## Tuning the band gap of SiO2 (rutile) through the biaxial strain in the (100) plane

I wanted to find the biaxial strain in the (100) plane at which SiO2 (rutile) has a band gap of 5.62 eV (tolerance 0.05 eV), so I ran CP2K 2026.2 with PBE+D4 at several settings. Runs are possible only at -2, -1, 0, +1 and +2 %.

My first run, at 0 %, gave 5.15 eV. That is too low, and from one run I couldn't tell which way to go, so I tried −1 % next. It gave 5.38 eV. A linear estimate from the two latest runs gives about −2.0 %. The nearest available setting is −2 %, and there the result was 5.64 eV. This meets the target of 5.62 eV within the tolerance, and I ended the search after three runs.

Below are all the runs I just described, in the order I made them.

```
strain (%),band gap (eV)
0,5.15
-1,5.38
-2,5.64
```